For AlGa2InAs4 (Pm), I look for the strain along [100] under uniaxial stress that brings the transverse strain to -0.20 %, with a tolerance of 0.04 %. Each run is a PBEsol calculation in GPAW 26.7.0. I can only run the calculation at the following settings: -1.5, -0.75, +0.75 and +1.5 %.

I start with a run at -0.75 % and obtain 0.20 %. My result is too high at this point. Since a crystal that is stretched in one direction usually shrinks across it, the next setting should be +0.75 %. It gives -0.19 %. This result lies within the tolerance of the target value, so no further run is needed.